### Finding the share of Ta replaced by Nb that gives TaSi3C4 (P3m1) a wanted density of states near the Fermi level

For TaSi3C4 (P3m1), we look for the share of Ta replaced by Nb that brings the density of states near the Fermi level to 0.447 states/eV per atom, within 0.005 states/eV per atom. Each setting is calculated with GFN1-xTB, using tblite 0.8.0. Possible runs are restricted to the settings 0, 33.3, 66.7 and 100 %.

Starting at 0 %, the value comes out as 0.350 states/eV per atom. Next run: 33.3 %, which gives 0.380 states/eV per atom. It was chosen because the first run used a setting at one end of the range and gave too low a value, so all remaining candidates lie on one side. That moved toward the target without reaching it. Going further, to 66.7 %, gives 0.415 states/eV per atom. The linear estimate from the last two runs is about 97 %. The nearest setting that can be used is 100 %. It gives 0.450 states/eV per atom. The result falls within the tolerance. No further runs are needed.